Screening crystals that contain germanium for a target density of states near the Fermi level

Among 13 crystals that contain germanium, we look for one with a density of states near the Fermi level of 0.17 states/eV per atom within 0.01 states/eV per atom, calculating candidates one at a time with LDA in GPAW 26.7.0. All crystal structures were relaxed beforehand with r2SCAN+rVV10.

The mean atomic mass of each candidate is already known:

<table>
<tr><th>candidate</th><th>structure</th><th>mean atomic mass (u)</th></tr>
<tr><td>TaSi3Ge2C2</td><td>P3m1</td><td>54</td></tr>
<tr><td>Ge2PbC</td><td>P3m1</td><td>91</td></tr>
<tr><td>SiGe3C2</td><td>P3m1</td><td>45</td></tr>
<tr><td>GaGe2SbTe5</td><td>P3m1</td><td>108</td></tr>
<tr><td>GeTe</td><td>Cmcm</td><td>100</td></tr>
<tr><td>Ge3C</td><td>Imm2</td><td>57</td></tr>
<tr><td>GePb3C4</td><td>Pmm2</td><td>93</td></tr>
<tr><td>TlGeTe3</td><td>P-31m</td><td>132</td></tr>
<tr><td>Si3GeC4</td><td>Pmm2</td><td>26</td></tr>
<tr><td>GeC</td><td>P3m1</td><td>42</td></tr>
<tr><td>Mg2CdGeS4</td><td>Cm</td><td>45</td></tr>
<tr><td>SiGeC</td><td>P-3m1</td><td>38</td></tr>
<tr><td>InGe2SbTe5</td><td>P3m1</td><td>113</td></tr>
</table>

Among crystals that contain germanium, a higher mean atomic mass has mostly gone with a higher density of states near the Fermi level in earlier results. The choice is guided by this. The search begins with GeC, with a density of states near the Fermi level of 0.19 states/eV per atom. This is too high, so a crystal with a lower mean atomic mass follows: SiGeC (38 u), which gives 0.18 states/eV per atom. This result is within tolerance of the target, so this is the crystal sought.